## The minimum direct gap across crystals that contain tantalum and the crystal closest to a target

Out of 8 crystals that contain tantalum, we want the one with a minimum direct gap of 1.805 eV, within 0.050 eV. Candidates are calculated in turn with LDA, using Elk. Structure relaxation was done first, with r2SCAN, and the values here build on those structures. For all candidates the mean atomic mass is known in advance:

| candidate | structure | mean atomic mass (u) |
|---|---|---|
| TaTlPt | half-Heusler | 193 |
| KTaO3 | cubic perovskite | 54 |
| TaInPt | half-Heusler | 164 |
| TaGaPt | half-Heusler | 149 |
| TaAlPt | half-Heusler | 134 |
| TaPbNO2 | P4/mmm | 87 |
| NaTaN2 | R-3m | 58 |
| KTaS3 | R3m | 63 |

Among crystals that contain tantalum, a higher mean atomic mass has mostly gone with a smaller minimum direct gap in earlier results. That guides which candidate we try. First up is KTaS3, which gives 1.663 eV. That is too low, so the next pick has a lower mean atomic mass: KTaO3, at 54 u. It gives 2.676 eV. The linear estimate from the last two results is a mean atomic mass of about 62 u. Of those left, NaTaN2 is nearest at 58 u: 1.805 eV. That is close enough to 1.805 eV. This crystal is the answer, and the search took three runs.